My question here is which of 11 crystals that contain phosphorus reaches an effective electron mass of 0.338 mₑ, with a tolerance of 0.010 mₑ. I answered it by calculating candidates one after another with PBEsol in VASP 6.6.1.

The table below gives the band gap for each candidate, as obtained in earlier calculations.

| candidate | structure | band gap (eV) |
|---|---|---|
| Ga4AsP3 | P-43m | 1.15 |
| GaIn4P5 | Imm2 | 0.68 |
| KZnP | P-6m2 | 0.83 |
| CsTlP2S6 | Imm2 | 1.62 |
| Ca4AsPO | P4/mmm | 1.12 |
| Al4InP5 | R3m | 1.00 |
| Al3InSb2P2 | Fmm2 | 0.43 |
| Al5In2Sb4AsP2 | Cm | 0.49 |
| Ga4AsP3 | I-42m | 1.29 |
| In5AsP4 | Cm | 0.34 |
| Ga3SbP2 | I-4m2 | 0.44 |

For crystals that contain phosphorus, previous results indicate that the effective electron mass is mostly larger when the band gap is larger. This tells me which candidate to take next.

For In5AsP4, the first candidate, I obtain 0.029 mₑ. Since the value falls short of the target, the next candidate should have a larger band gap. I chose Al4InP5 (1.00 eV) and obtained 0.335 mₑ. This crystal is the one sought, and two runs were enough to find it.